### Locating the pressure at which ZrTiPb2O6 (P4/mmm) reaches a target lattice parameter a

The target is a lattice parameter a of 5.6414 Å for ZrTiPb2O6 (P4/mmm), with a tolerance of 0.0030 Å. We vary the pressure and calculate each setting with r2SCAN+rVV10 in the unnamed plane-wave code. For this question the available settings are 0, 2.5, 5 and 7.5 GPa. Intermediate values cannot be run.

A first run at 7.5 GPa yields 5.6205 Å. The result so far is too low, and pressure usually shortens the lattice parameters. On that basis the search continues with 2.5 GPa, which returns 5.6653 Å. A linear estimate from the last two runs puts the target near 5.2 GPa. We run at 5 GPa, the closest setting available, and get 5.6423 Å. This is within the tolerance, so the search ends here.